At which biaxial strain in the (001) plane does the mean nearest-neighbour distance of ZrHf3O8 (Amm2) come to 2.0764 Å, within 0.0010 Å? This is determined with PET-OMat-S+D3(BJ) in UPET. Calculations are available only at -0.75, 0, +0.75 and +1.5 %.

A first run at 0 % gives 2.0622 Å.

The current value is too low, and stretching a crystal usually moves its atoms apart. Accordingly, +1.5 % is tried next and yields 2.0765 Å.

The target of 2.0764 Å is thus met within tolerance, after two runs.

By interpolation, the value would be exactly 2.0764 Å at about +1.490 %.